For SrNb2C2 (P2/m), the biaxial strain in the (001) plane giving a density of 5.689 g/cm³, with a tolerance of 0.010 g/cm³, was searched for. The calculations were carried out at the PET-OMat-S level using UPET. The accessible settings are restricted to -3, -2, -1 and 0 %, and no runs are possible at any other value.

The first run, at 0 %, gave 5.610 g/cm³. So far the result is too low. It is known that stretching a crystal usually lowers its density. Accordingly, −2 % is chosen as the next setting, and 5.767 g/cm³ is obtained. The last two results, joined by a straight line, place the target at about −1.0 %. At −1 %, the nearest setting available, 5.687 g/cm³ was obtained. The target of 5.689 g/cm³ is thus met within the tolerance, and the search is ended after three runs.